### A hunt through crystals of three elements for a target Fermi velocity

The search is for one of 10 crystals of three elements with a Fermi velocity of 5.38 ×10⁵ m/s, give or take 0.09 ×10⁵ m/s. Each candidate is calculated in turn with r2SCAN in the unnamed code. For the geometry, an earlier relaxation with PBE+D3(BJ) was used. To guide the search, the mean atomic mass of each candidate is listed below:

```
candidate  structure  mean atomic mass (u)
InCuO2          P4mm                    53
ZrTeSe          P3m1                    99
ZnGeN2         P-6m2                    42
TaAsCl           R3m                    97
GaCuO2          P4mm                    41
CuScO2        P4/mmm                    35
TlAuS2          P3m1                   116
ZnSiN2         P-6m2                    30
TaAsBr           R3m                   112
CuBiO2          P4mm                    76
```

Among crystals of three elements, a higher mean atomic mass has mostly gone together with a lower Fermi velocity in earlier results. That helps decide which candidate to try. We start with GaCuO2, which comes out at 5.20 ×10⁵ m/s. That falls short of the target, which points to a lower mean atomic mass. The choice is CuScO2, with a mean atomic mass of 35 u, and it comes out at 5.22 ×10⁵ m/s. Since the value falls short, we look for a lower mean atomic mass and choose ZnSiN2, with 30 u. Its result is 5.37 ×10⁵ m/s. That matches the target of 5.38 ×10⁵ m/s, so this crystal is the one the search was after.